# Searching crystals of two elements for a given minimum direct gap

There are 12 crystals of two elements to choose from. We look for one with a minimum direct gap of 3.17 eV, within 0.10 eV, calculating one candidate at a time with mTASK in VASP. A separate relaxation with r2SCAN+D3(BJ) supplied the crystal structures.

The table below lists the mean atomic masses of the candidates, which are already known.

```
candidate,structure,mean atomic mass (u)
SnS2,CdI2 type,61
HfSe2,CdI2 type,112
SnO,Pmn2_1,67
SnF4,C2/c,39
BS,R-3m,21
SnS2,R-3m,61
BTe,R-3m,69
SiF4,C2/c,21
Te2C,Pnma,89
BSe,R-3m,45
BS,P-3m1,21
Se2C,Pnma,57
```

Among crystals of two elements, a higher mean atomic mass has in earlier results mostly gone together with a smaller minimum direct gap. The search draws on this tendency.

A first calculation for HfSe2 gives a minimum direct gap of 2.42 eV.

Since the value is too low, the next candidate should have a lower mean atomic mass. For Te2C (89 u), the result is 1.73 eV.

The result for Te2C moved away from the target, against the rule of thumb. The mean atomic mass is evidently not all that counts. The search continues. Since the value is too low, the next candidate should have a lower mean atomic mass. For BTe (69 u), the result is 3.21 eV.

With this result the target is met within the tolerance. This crystal is the answer, and the search took three runs.